We want a crystal with a transverse speed of sound of 1.39 km/s, give or take 0.06 km/s, from a set of 13 crystals of space group R3m. Each candidate gets its own MACE-MPA-0+D3(BJ) calculation in MACE.

From earlier calculations, we already know the volume per atom of every candidate. The table lists them.

| candidate | volume per atom (Å³) |
|---|---|
| CuSiSbS | 21.31 |
| Sc2Zn2CdO6 | 13.02 |
| VCu3SeS3 | 19.28 |
| CuSiBiS | 22.48 |
| Ga3BP4 | 17.92 |
| AlGaIn3N5 | 13.69 |
| ScZnAlO4 | 11.38 |
| ScZnInO4 | 12.83 |
| CuSiPS | 17.28 |
| CuSiAsS | 18.60 |
| ScInN2 | 15.05 |
| Li3NbTe3Se | 31.64 |
| NbAg3Te3Se | 30.44 |

In earlier results for crystals of space group R3m, the transverse speed of sound was mostly lower where the volume per atom was larger. This helps decide which candidate to try.

First up is AlGaIn3N5, with a transverse speed of sound of 2.91 km/s. Since the result is too high, we turn to Li3NbTe3Se, which has a larger volume per atom (31.64 Å³). It gives 1.33 km/s. That fits the target of 1.39 km/s. The crystal is found after two runs.